This section follows a search for the share of Sb replaced by Bi that brings the electron affinity of Sb2Se3 (single layer) to 4.792 eV, with a tolerance of 0.010 eV, based on PBE+D3(BJ) runs in CP2K 2026.2. The calculations start from structures that had already been relaxed with PBEsol. Runs are available at 0, 16.7, 66.7 and 100 % and at no other settings, which means the setting in question can only be one of these.

The search begins at 100 %, where the result is 4.998 eV. With the first run placed at an extreme setting and its result too high, the remaining choices all lay on one side of it. The search therefore continued with 16.7 %, and the result there was 4.817 eV. From a straight line through the last two runs, the target should be reached at about 5 %. The next run is therefore made at 0 %, the nearest setting available, and gives 4.788 eV. That is close enough to 4.792 eV to fall within the tolerance, and no further runs were needed.